For ZnCu (CsCl type), we look for the pressure that gives a volume per atom of 13.15 Å³, to within 0.04 Å³. Each run is a PBE calculation in the unnamed code. We can carry out runs at -2, -1, 0, 0.9, 2.1, 4.5, 9, 15, 22.5 and 30 GPa and at no other settings.

The first run, at 0 GPa, gives 13.02 Å³.

So far the value is too low. Physics gives a clear hint here: pressure lowers the volume per atom. Following that hint, we move to -1 GPa and obtain 13.13 Å³. We have our answer: -1 GPa, giving 13.13 Å³. It took two runs to get there.